For CsPbI3 (Pnma), I searched for the share of Pb replaced by Sn that sets its band gap to 3.57 eV, within 0.01 eV, using PBE0 in VASP 6.6.1. The atomic positions and cells had been relaxed with PBE before I ran these calculations. The settings available to me were limited to 0, 25, 50, 75 and 100 %.

The first calculation, at 100 %, comes out at 3.44 eV. Because I had started at an extreme setting and fallen short, there was only one direction left to go. I moved to 50 % and obtained 3.57 eV. This is within the tolerance, so the search is over.